I look for the pressure at which the volume per atom of Ca3GeO (Imma) comes to 17.95 Å³, within 0.20 Å³, using PBEsol in the unnamed plane-wave code. Runs were possible only at -2, -1, 0, 0.3, 0.7, 1.5, 3, 5, 7.5 and 10 GPa, so the answer is limited to these settings.

Starting at -1 GPa, I get 20.74 Å³. The last result was too high. Since pressure lowers the volume per atom, the target lies toward 0 GPa, and that run gave 20.40 Å³. From a straight line through the last two points, the target should lie at about 7.21 GPa. The closest setting I can use is 7.5 GPa, and it gives 18.51 Å³. A linear estimate from the last two runs puts the target near 9.72 GPa, so I run at 10 GPa, the closest available setting. It gives 18.04 Å³. This is within the tolerance, so I stopped after four runs.